We want the biaxial strain in the (0001) plane at which VMoSeS3 (P3m1) has a density of states near the Fermi level of 0.502 states/eV per atom, to within 0.004 states/eV per atom, and we find it with WC calculations in FLEUR MaX-R8.1. The crystal structures were relaxed beforehand with PBE+D3(BJ), a different method from the one used for these values. Only -3.6, -2.4, -1.2 and 0 % are available as settings for the runs.

The first run, at -1.2 %, gives 0.460 states/eV per atom. That is too low, and a single run does not show which way to go, so the next run is at 0 %. It gives 0.429 states/eV per atom. A straight line through the last two runs reaches the target at about -2.8 %. The nearest available setting is -2.4 %, which gives 0.500 states/eV per atom. With this result inside the tolerance, the search is complete after three runs.